We want the volume per atom of CdCl2 (R-3m) to be 23.762 Å³, within 0.200 Å³. The question is which pressure gives this. Calculations with PBE+D3(BJ) in Quantum ESPRESSO answer it. A calculation is possible at 0, 1.5, 3 and 6 GPa, but at no other setting.

We start at 3 GPa. The result is 22.770 Å³. The value so far is too low. We know that pressure lowers the volume per atom. So the next setting is 0 GPa, on the side this points to. It gives 25.237 Å³.

The last two runs define a straight line. On it, the target lies at roughly 1.8 GPa. The closest setting we can use is 1.5 GPa, which gives 23.724 Å³. The target of 23.762 Å³ is reached within the tolerance. The search ends after three runs.

All runs so far are collected in the following table, in order.

| pressure (GPa) | volume per atom (Å³) |
|---|---|
| 3 | 22.770 |
| 0 | 25.237 |
| 1.5 | 23.724 |